## Target mean nearest-neighbour distance of Mg6ZnCdO8 (P4/mmm): scan over strain along [001] under uniaxial stress

This search looked for the strain along [001] under uniaxial stress at which Mg6ZnCdO8 (P4/mmm) had a mean nearest-neighbour distance of 2.1207 Å, within 0.0030 Å. All runs used PBEsol in VASP 6.6.1. Only the settings -2, -1, 0, +1 and +2 % were accessible to the calculations.

The search began with a run at 0 % and a result of 2.1033 Å. The value at that point was too low. Since stretching a crystal usually moves its atoms apart, the next run used +2 %, which gave 2.1227 Å.

This was within the tolerance, and the search ended there. An interpolation between the runs gave about +1.79 % as the setting for exactly 2.1207 Å.